We want to find, among 8 crystals of space group P-62m that contain sulfur, one with a formation energy of -0.43 eV/atom give or take 0.04 eV/atom. Each candidate is calculated in turn using the unnamed plane-wave code with r2SCAN. The table below lists the mean atomic mass of each candidate, which is already known.

| candidate | mean atomic mass (u) |
|---|---|
| Lu3Sc5S | 86.9 |
| Zn6SeS5 | 52.6 |
| Cd6SeS5 | 76.1 |
| Mg6Se5S | 47.7 |
| Mg6SeS5 | 32.1 |
| Ca6SeS5 | 40.0 |
| NaS | 27.5 |
| Ba2H3S6N | 40.3 |

In earlier results for crystals of space group P-62m that contain sulfur, the formation energy was mostly higher where the mean atomic mass was higher. We use that to pick the next candidate.

To begin, we calculate Cd6SeS5 and obtain -0.68 eV/atom. The result is below the target. Next is Lu3Sc5S, whose mean atomic mass is higher at 86.9 u, and it comes out at -0.44 eV/atom. That matches -0.43 eV/atom within the tolerance, so this crystal is the one, found after two runs.